A search over crystals that contain palladium for a given Fermi velocity

We search 11 crystals that contain palladium for one whose Fermi velocity equals 8.88 ×10⁵ m/s within 0.20 ×10⁵ m/s. Each candidate requires a calculation with PBEsol, carried out in VASP.

The table below lists the volume per atom of every candidate, taken from earlier calculations.

\begin{tabular}{lrr}
\hline
candidate & structure & volume per atom (Å³) \\
\hline
AgAuPd2 & Pmm2 & 15.63 \\
GaAuPdSn & P3m1 & 19.20 \\
CoPdSi2 & P4mm & 12.46 \\
PdPt3 & I4/mmm & 14.85 \\
FePd3 & Pmmm & 13.95 \\
MgPdO2 & R-3m & 10.33 \\
Al2Pd & antifluorite & 17.02 \\
Fe2NiPd & P3m1 & 12.12 \\
LiAgPd2 & Heusler & 14.65 \\
TaPd3 & I4/mmm & 14.93 \\
PdPtSe2 & P-3m1 & 18.14 \\
\hline
\end{tabular}

Since earlier results for crystals that contain palladium show that a larger volume per atom mostly comes with a higher Fermi velocity, the candidates are chosen with this in mind.

The first candidate is TaPd3, and its Fermi velocity comes out as 5.33 ×10⁵ m/s. The result falls short of the target. The next candidate therefore has a larger volume per atom: PdPtSe2 (18.14 Å³), which gives 4.74 ×10⁵ m/s. For PdPtSe2, the value moved away from the target, contrary to the rule of thumb. Evidently the volume per atom does not decide the outcome alone, and the search goes on. Since the value lies below the target, GaAuPdSn follows, with its larger volume per atom of 19.20 Å³. It yields 8.86 ×10⁵ m/s. GaAuPdSn meets the target with 8.86 ×10⁵ m/s.